At what biaxial strain in the (001) plane does KCu4S3 (P4/mmm) have a density of 4.676 g/cm³, within 0.008 g/cm³? This is determined by calculation, using r2SCAN in the unnamed code. Runs are limited to -2, -1, 0, +1 and +2 %, and no intermediate settings are available.

Starting at +1 %, the value obtained is 4.639 g/cm³. With the current result too low, the search moves to −1 %, because stretching a crystal usually lowers its density. The new value is 4.715 g/cm³. A straight line through the last two runs suggests 0.0 %. The nearest setting that can be used is 0 %, giving 4.676 g/cm³. This is within tolerance of the target, so the search ends after three runs.

The following table summarises every run, in the sequence in which each was made.

| strain (%) | density (g/cm³) |
|---|---|
| 1 | 4.639 |
| −1 | 4.715 |
| 0 | 4.676 |